Tuning the mean nearest-neighbour distance of BaMgSe2 (R-3m) by pressure

Target: a mean nearest-neighbour distance of 2.921 Å for BaMgSe2 (R-3m), within 0.005 Å. Variable: pressure. Method: PBE in Quantum ESPRESSO. Only the following settings are available: 0, 2, 4 and 6 GPa.

Start at 0 GPa. Result: 2.965 Å. Because pressure usually brings the atoms closer together and the current value is too high, the next setting to try is 2 GPa. This yields 2.923 Å. This lies within the tolerance. The search ends.